Calculations with PBEsol in VASP are used to find at which strain along [0001] under uniaxial stress the mean nearest-neighbour distance of InAlN2 (P3m1) equals 1.954 Å, within 0.001 Å. Calculations are available only at -1, -0.5, 0, +0.5 and +1 %.

The calculation at −1 %, the first in the series, gives 1.949 Å. So far the value is too low. It is known that stretching a crystal usually moves its atoms apart, and this points to −0.5 % as the next setting. The calculation there gives 1.951 Å. That moved toward the target without reaching it. The next run goes further, to +0.5 %, and gives 1.956 Å. A straight line through the last two runs reaches the target at about +0.10 %. The nearest available setting is 0 %, which gives 1.953 Å. That is close enough to the target of 1.954 Å, and the search stops here.